One candidate at a time, the Debye temperature of 9 crystals that contain indium is calculated with PET-OMat-S in UPET until one comes to 331 K, within 10 K.

The mean atomic mass of each candidate is already known and is listed below.

| candidate | mean atomic mass (u) |
|---|---|
| AlGaIn2Sb4 (R3m) | 102 |
| Y2ScAl2InN6 (C2/m) | 40 |
| InNiSn (half-Heusler) | 97 |
| YAlIn2N4 (Cmmm) | 50 |
| In3Cu2Au2Sn (Pmm2) | 123 |
| Al5InAs2N4 (Cm) | 38 |
| InPd2Sn (P4/mmm) | 112 |
| In3NiAg (P3m1) | 102 |
| InFeMo (I4mm) | 89 |

Trend from earlier results, limited to crystals that contain indium: higher mean atomic mass, mostly lower Debye temperature. Candidates are picked accordingly.

First calculated: In3Cu2Au2Sn, at 179 K.

This is too low, so the next candidate has a lower mean atomic mass: InFeMo, with 89 u. It gives 336 K.

This is the crystal sought, and the search ends.